Strain along [010] under uniaxial stress as a control on the transverse strain of Hf2NbVN4 (C2/m)

For Hf2NbVN4 (C2/m), the goal is a transverse strain of -0.53 % within 0.06 %, and the strain along [010] under uniaxial stress that gives it is sought through SevenNet-l3i5 calculations in SevenNet 0.13.0. Runs are possible at -1.6, -0.8, +0.8 and +1.6 % only, so the answer has to be one of these settings.

At +0.8 %, the first run yields -0.28 %. So far the result is too high, and because a crystal that is stretched in one direction usually shrinks across it, the search moves to +1.6 %. There the calculation gives -0.55 %.

That result lies close enough to -0.53 %, so no further run is needed. By interpolating between the runs, the setting that gives exactly -0.53 % comes to about +1.541 %.